Using PBEsol in Quantum ESPRESSO, we will calculate the electron affinity of 11 films that contain oxygen one by one until we find one at 5.563 eV, allowing a deviation of 0.100 eV.

The table below collects the band gap for all candidates, known from earlier calculations.

| candidate | crystal structure | film | band gap (eV) |
|---|---|---|---|
| Zr2N2O(001) | Pnma | 8.4 Å | 1.690 |
| AlGaCu2O4(10-10) | P-3m1 | 10.1 Å | 0.961 |
| GeO2(001) | P4_12_12 | 5.4 Å | 2.028 |
| MgGeO3(10-11) | R-3 | 8.2 Å | 2.336 |
| LiBeBO3(010) | P-1 | 4.0 Å | 4.355 |
| Cd2As2O7(110) | C2/m | 10.9 Å | 1.920 |
| La2ZnNiO6(11-20) | R-3 | 11.0 Å | 0.554 |
| Ba2ZnO3(001) | C2/c | 6.2 Å | 2.196 |
| Ca3Mo3Se4O8(001) | – | 8 Å, Se at the surface | 0.970 |
| SrSb2O6(10-11) | P-31m | 14.0 Å | 2.223 |
| MgTiO3(11-20) | R-3 | 7.6 Å | 2.856 |

Since earlier results for films that contain oxygen show that a larger band gap mostly comes with a smaller electron affinity, the band gap gives us a hint about where to look.

We begin with Ca3Mo3Se4O8(001). Its calculated electron affinity is 4.774 eV. This is too low, so a crystal with a smaller band gap is taken next: La2ZnNiO6(11-20), with 0.554 eV. It gives 5.548 eV. That value is close enough to the target of 5.563 eV, and this crystal is the one the search was after. It took two runs.